### The strain along [110] under uniaxial stress at which BaSrRu2O6 (P4/mmm) reaches a set transverse strain

Runs with SevenNet-0 in SevenNet are used to find the strain along [110] under uniaxial stress at which BaSrRu2O6 (P4/mmm) reaches a transverse strain of 0.64 %. A deviation of up to 0.06 % is accepted. Calculations are available only at -2, -1, +1 and +2 %.

A first calculation at -1 % yields 0.33 %.

A result that is too low calls for a change of setting. The change is chosen because a crystal that is stretched in one direction usually shrinks across it. -2 % is taken next. It yields 0.67 %.

This value is close enough to the target. The search is complete.

An exact value of 0.64 % corresponds to about -1.91 %, by interpolation between the runs.